To find the pressure at which PtS (P4_2/mmc) attains a mean nearest-neighbour distance of 2.295 Å, within 0.002 Å, we performed a series of PET-OMAD-S calculations with UPET. Since runs are possible only at 0, 2.5, 5, 7.5 and 10 GPa, the answer is restricted to these values.

We began at 7.5 GPa, where the calculation yields 2.272 Å. It is known that pressure usually brings the atoms closer together. As the current result was too low, this pointed to 5 GPa as the next setting, and the run there gave 2.282 Å. From a linear estimate through the previous two runs, the target should lie at about 1.8 GPa. The closest setting that can be used is 2.5 GPa, and it gives 2.294 Å. This is close enough to the target of 2.295 Å to fall within the tolerance, which ended the search.